Calculations with SevenNet-l3i5 in SevenNet 0.13.0 determine which pressure brings the maximum zone-centre phonon frequency without LO shift of SnPbO3 (cubic perovskite) to 709 cm⁻¹, within 4 cm⁻¹. The available settings are restricted to 0, 3, 6 and 9 GPa.

Run 1 is made at 0 GPa. Result: 624 cm⁻¹. The first run used the outermost setting and gave a value that is too low. Only settings on one side remain, so the next run uses 3 GPa. It gives 654 cm⁻¹. A straight line through the last two runs reaches the target at about 8.5 GPa. The nearest available setting is 9 GPa, which gives 710 cm⁻¹. That lies within the tolerance, so no further run is needed. Total: three runs.

All runs are collected in the following table in chronological order.

| pressure (GPa) | max. phonon at Γ, no LO shift (cm⁻¹) |
|---|---|
| 0 | 624 |
| 3 | 654 |
| 9 | 710 |